This example searches 13 gallium-doped crystals for a substitution energy of 2.594 eV, within 0.100 eV. Using VASP with PBE, we calculate the candidates one by one.

Earlier calculations already give the distance to the site's neighbours of each candidate, as listed in the table below.

| candidate | crystal structure | defect | mean distance to neighbours (Å) |
|---|---|---|---|
| MgSnAs2 | I-42d | Ga-doped, cell of 32 atoms | 2.5025 |
| AlCuPt2 | P4/mmm | Ga-doped, cell of 32 atoms | 2.7362 |
| Li2Al3AgO6 | C2/m | Ga-doped, cell of 36 atoms | 2.0190 |
| SiC | I-4m2 | Ga-doped, −1.2% biaxial strain in the (001) plane, cell of 32 atoms | 2.0012 |
| Ni2CuSn | Amm2 | Ga-doped, cell of 32 atoms | 2.6161 |
| ZrSiC2 | P3m1 | Ga-doped, cell of 32 atoms | 2.1169 |
| Al3Ru2 | I4/mmm | Ga-doped, cell of 25 atoms | 2.8168 |
| Ni3SnPbS2 | R-3m | Ga-doped, cell of 28 atoms | 2.6115 |
| Ti4Si3Ge | Fmmm | Ga-doped, cell of 32 atoms | 2.7638 |
| GeSn3O8 | Immm | Ga-doped, cell of 24 atoms | 2.0284 |
| PdSi | P2_13 | Ga-doped, cell of 32 atoms | 2.8251 |
| NiO | R-3m | Ga-doped, cell of 28 atoms | 2.0379 |
| SiO2 | R32 | Ga-doped, cell of 27 atoms | 1.8418 |

For gallium-doped crystals, a larger distance to the site's neighbours has mostly gone together with a lower substitution energy in earlier results. We use this to decide which candidate to try.

Our first choice is Ga-doped SiO2, and its substitution energy turns out to be 5.601 eV.

This is above the target. A larger distance to the site's neighbours should help. Ga-doped MgSnAs2 has a distance to the site's neighbours of 2.5025 Å, and its result is 0.334 eV.

A linear estimate from the two most recent results suggests a distance to the site's neighbours of roughly 2.2190 Å. The closest candidate left is Ga-doped ZrSiC2, at 2.1169 Å, which yields 1.806 eV.

Joining the last two results with a straight line points to a distance to the site's neighbours near 1.9105 Å. The closest remaining candidate is Ga-doped SiC, at 2.0012 Å, which yields 2.622 eV.

This matches the target within the tolerance, so this crystal is the one we were looking for.